The task is to find, among 10 crystals of space group Cmc2_1, one with a volume per atom of 10.2 Å³ within 1.0 Å³. Candidates are calculated one after another using PBEsol in VASP 6.6.1.

Each candidate is listed below together with its mean atomic mass, which is known in advance.

```
candidate  mean atomic mass (u)
Na2Se3                     56.6
In4CO4                     59.5
Ga2O3                      37.5
Al3SbAs2                   58.8
BaSr2Sb2                  111.2
YTaO4                      55.6
BaCa2Sb2                   92.2
ZrMo2N3                    54.2
BaMg2Sb2                   85.9
LiGe2N3                    32.4
```

Among crystals of space group Cmc2_1, a higher mean atomic mass has mostly gone with a larger volume per atom in earlier results. This helps us decide which candidate to try. Our first candidate, Al3SbAs2, gives 24.9 Å³. The result is above the target, so we move to a crystal with a lower mean atomic mass. We choose LiGe2N3 (32.4 u), which gives 11.1 Å³. That is within the tolerance, so the search ends here after two runs.